Debye temperature among crystals that contain cadmium

Which of these 8 crystals that contain cadmium has a Debye temperature of 241.54 K, within 6.00 K? Each candidate is calculated in turn, with r2SCAN+D4 in VASP 6.6.1.

From earlier calculations, the volume per atom is known for every candidate. It is listed below.

| candidate | structure | volume per atom (Å³) |
|---|---|---|
| Cd2SeS | P4/mmm | 21.494 |
| CdHg3Te3S | Pmm2 | 32.534 |
| MgCdHg2Te3S | Pm | 31.913 |
| CdS | rock salt | 20.094 |
| CaCd | CsCl type | 27.515 |
| Mg3CdTe3S | Pmm2 | 30.506 |
| CsCdSb | P4/nmm | 36.508 |
| KCdSb | P4/nmm | 31.674 |

Earlier data on crystals that contain cadmium help here. Those with a larger volume per atom tend to have a lower Debye temperature. So the volume per atom points to the next candidate. First candidate: CsCdSb, giving 133.21 K. Since the result is too low, the next candidate has a smaller volume per atom. This is CaCd, with 27.515 Å³. Its result: 238.56 K. This crystal matches the target 241.54 K. The search stops after two runs.